To find which of 11 crystals that contain tin reaches a band gap of 3.358 eV within 0.100 eV, the candidates are calculated one after another with the unnamed plane-wave code at the HSE03 level. The geometries entering these calculations stem from an earlier relaxation with r2SCAN. For all candidates the mean atomic mass is available in advance, as the following table shows.

| candidate | structure | mean atomic mass (u) |
|---|---|---|
| Si3Ge4Sn | P-4m2 | 61.69 |
| Al2Cd3SnO8 | Cm | 45.56 |
| Si3Ge4Sn | I-42m | 61.69 |
| Cd2Sn2AsP3 | C2 | 78.76 |
| Cd2Sn2AsP3 | Cm | 78.76 |
| LiSn2BiO6 | R3 | 54.93 |
| Zn3Al2SnO8 | Cm | 35.49 |
| LiTiSnBiO6 | R3 | 47.85 |
| SnO2 | P6_422 | 50.24 |
| Si5GeSn2 | Cmm2 | 56.31 |
| Si3GeSn2Sb8 | Pm | 97.74 |

Earlier results for crystals that contain tin show that those with a higher mean atomic mass mostly have a smaller band gap, and this trend guided the choice of candidates.

1. The first calculation, for Al2Cd3SnO8, returns 2.185 eV.
2. Since the target is undershot, the next candidate is Zn3Al2SnO8, whose mean atomic mass is lower at 35.49 u, and it returns 3.346 eV.

The crystal thus satisfies the requirement, and the search concluded after two runs.